# Screening of crystals of three elements for a target estimated Vickers hardness

Among 12 crystals of three elements, a crystal with an estimated Vickers hardness of 12 GPa, within 1 GPa, was sought. The estimated Vickers hardness was calculated for one candidate at a time with SevenNet-0 in SevenNet 0.13.0. The candidates and their mean nearest-neighbour distances, as obtained in earlier calculations, are as follows.

```
candidate          mean nearest-neighbour distance (Å)
AlGa2As3 (C222_1)                               2.4805
Al4Sb3As (Cm)                                   2.5861
Al3AsP2 (P3m1)                                  2.3897
AlIn5Sb6 (Cm)                                   2.8157
Si7GeC8 (R3m)                                   1.8987
B2PN (I-42d)                                    1.6986
Al3AsN2 (P3m1)                                  1.9828
Al4As3P (Cm)                                    2.4283
GaInP2 (P-4m2)                                  2.4474
Si10GeSn (Cm)                                   2.3831
B2AsP (P-4m2)                                   2.0094
Al8SbP7 (Cm)                                    2.3866
```

Within crystals of three elements, earlier results link a larger mean nearest-neighbour distance to a lower estimated Vickers hardness in most cases. The candidates were chosen on this basis. The calculation for AlGa2As3, taken first, yields 4 GPa. The value lies below the target. Al3AsN2, whose mean nearest-neighbour distance is smaller at 1.9828 Å, was calculated next and gives 6 GPa. To raise the result, a candidate with a smaller mean nearest-neighbour distance was selected: B2PN, with 1.6986 Å. It gives 12 GPa. With this result within the tolerance, the search is complete. It required three runs.